Sought among 14 crystals that contain tungsten: a formation energy of −0.707 eV/atom, within 0.080 eV/atom. Candidates are calculated one at a time with PBE in the unnamed code. Known mean nearest-neighbour distances of the candidates, taken from earlier calculations, are listed below.

\begin{tabular}{lr}
\hline
candidate & mean nearest-neighbour distance (Å) \\
\hline
Li2WO3 (C2/c) & 1.98 \\
Cr7W6 (R-3m) & 2.53 \\
VWO5 (Amm2) & 1.88 \\
Ti3WSi8 (Cm) & 2.50 \\
WSnO5 (Pmm2) & 1.88 \\
HfNbW2C3 (R3m) & 2.17 \\
WSO6 (P4mm) & 1.61 \\
WMoN2 (Cm) & 2.18 \\
TaWMo2P4 (Pmm2) & 2.47 \\
WBiSb (Pmn2\_1) & 2.74 \\
WP (wurtzite) & 2.40 \\
W2MoN3 (P3m1) & 1.99 \\
HfW5N6 (P-31m) & 2.20 \\
V2CrWN2 (P4mm) & 2.02 \\
\hline
\end{tabular}

The search is guided by earlier results for crystals that contain tungsten: where the mean nearest-neighbour distance is larger, the formation energy is mostly higher as well.

First candidate: HfNbW2C3, −0.369 eV/atom. The result is too high, which points to a smaller mean nearest-neighbour distance. The next candidate is therefore V2CrWN2, with a mean nearest-neighbour distance of 2.02 Å, and it gives −0.668 eV/atom. Close enough to −0.707 eV/atom, so this is the crystal sought.